# The biaxial strain in the (0001) plane at which Ga7InP8 (P3m1) reaches a given band gap

Question: at which biaxial strain in the (0001) plane does the band gap of Ga7InP8 (P3m1) reach 0.940 eV, within 0.020 eV? Calculations with r2SCAN in VASP 6.6.1 answer it. The crystal structures were relaxed beforehand with a different method, LDA. The calculations can be done at 0, +1, +2 and +3 % and at no other setting.

A first calculation at 0 % yields 1.331 eV. A value that is too high at an end setting leaves one direction open. The search takes that direction. +1 % gives 1.201 eV. A straight line through the last two runs reaches the target at about +3.0 %. The nearest available setting is +3 %. It gives 0.947 eV. The tolerance is met. The search stops here.